Goal: find, among 13 crystals of three elements, a crystal with a density of 9.5 g/cm³, within 0.3 g/cm³. We run LDA in VASP 6.6.1 on one candidate at a time.

What we do know up front is the mean atomic mass of every candidate:

| candidate | structure | mean atomic mass (u) |
|---|---|---|
| ZrPtGe2 | P4/nmm | 107.89 |
| Fe2Co2Pt | I4mm | 84.93 |
| Al6As5P | P3m1 | 47.29 |
| ZrWO5 | Cc | 50.72 |
| Al2PdRu | P4/mmm | 65.36 |
| Ga6AsP5 | P-4m2 | 54.01 |
| Nb5MoN6 | P-6m2 | 53.71 |
| Ti2TaAg3 | P4/mmm | 100.05 |
| MgZnF4 | Cmmm | 27.61 |
| La2ScCr | Pmm2 | 93.69 |
| Pd2GePb | Pmn2_1 | 123.17 |
| GaInNi4 | P-6m2 | 69.89 |
| ZrNbN2 | P4/mmm | 53.04 |

In crystals of three elements, the trend from earlier results is that the density is mostly higher where the mean atomic mass is higher. We'll let that guide the choice. First up is ZrWO5: 7.1 g/cm³. This is too low. A crystal with a higher mean atomic mass is next. This is GaInNi4, with a mean atomic mass of 69.89 u. It gives 9.6 g/cm³. This one meets the target of 9.5 g/cm³ within the tolerance, which makes it the crystal we were after.